# Screening films with (11-20) faces for a given surface energy

Here is how I searched 15 films with (11-20) faces for a surface energy of 0.38 J/m², to within 0.05 J/m². Each candidate was calculated separately with PET-OMAD-S in UPET.

Earlier calculations give the mean nearest-neighbour distance for each candidate, as follows:

| candidate | crystal structure | film | mean nearest-neighbour distance (Å) |
|---|---|---|---|
| GaInSbAs(11-20) | P3m1 | 6.6 Å | 2.5544 |
| ZnGeAsP(11-20) | R3m | 5.9 Å | 2.3134 |
| AlB3N4(11-20) | P3m1 | 5.4 Å | 1.4674 |
| Li5In4(11-20) | P-3m1 | 9.4 Å | 2.8462 |
| MgZnSe2(11-20) | R3m | 8.2 Å | 2.4308 |
| ZrHfN2(11-20) | P-6m2 | 7.8 Å | 2.1430 |
| YTeF(11-20) | R-3m | 6.1 Å | 2.5494 |
| CoAgO2(11-20) | R-3m | 5.7 Å | 1.8885 |
| Sn2TeSe(11-20) | R-3m | 6.5 Å | 2.9041 |
| Ga2CS(11-20) | R3m | 8.8 Å | 2.0303 |
| AlGa3AsP3(11-20) | R3m | 3.9 Å | 2.3075 |
| In3AsP2(11-20) | P3m1 | 4.3 Å | 2.5161 |
| Si5Ge4C(11-20) | R3m | 5.6 Å | 2.2522 |
| Ge4SnTe2S3(11-20) | R3m | 4.0 Å | 2.5222 |
| Ga2SbP(11-20) | R3m | 4.0 Å | 2.3788 |

The choice was guided by earlier results on films with (11-20) faces: those with a larger mean nearest-neighbour distance mostly have a lower surface energy.

First up was In3AsP2(11-20), at 0.54 J/m². That was too high. I tried GaInSbAs(11-20) next, with a mean nearest-neighbour distance of 2.5544 Å, which is larger, and found 0.36 J/m². So this one fits, and I did not need to look further.